For WMoSe2S2 (P-6m2), I searched for the biaxial strain in the (0001) plane that gives a density of 7.63 g/cm³ within 0.01 g/cm³, using calculations with PBE+D3(BJ) in the unnamed code. My calculations are limited to the settings -1, -0.5, 0, +0.5 and +1 %.

At −0.5 %, where I began, the value came out as 7.56 g/cm³. Because stretching a crystal usually lowers its density, and my value was too low, I tried −1 % next and obtained 7.63 g/cm³. The result is within the tolerance, which ended the search after two runs.